The task is to find a strain along [001] under uniaxial stress for MgZn3Cd4O8 (Pm). At that strain along [001] under uniaxial stress, the transverse strain should be −0.77 %, within 0.10 %. Calculations with PBEsol in VASP answer this. The settings at which a calculation may be performed are restricted to -2.4, -1.2, +1.2 and +2.4 %.

Start at −2.4 %. The result is 0.97 %. So far the result was too high. It is known that a crystal that is stretched in one direction usually shrinks across it. That pointed to −1.2 % as the next setting. The run gave 0.49 %. A linear estimate puts the target near +2.0 %. The nearest setting available is +2.4 %. There the result is −0.97 %. Between −1.2 % and +2.4 % the value crosses the target. A run at +1.2 % is made inside that range. It yields −0.49 %. The available settings cannot reach −0.77 %. The target lies between the results of the neighbours +1.2 % and +2.4 %. Each result is outside the tolerance. The nearer one belongs to +2.4 %: −0.97 %. On a straight line, the target would be reached at about +1.9 %.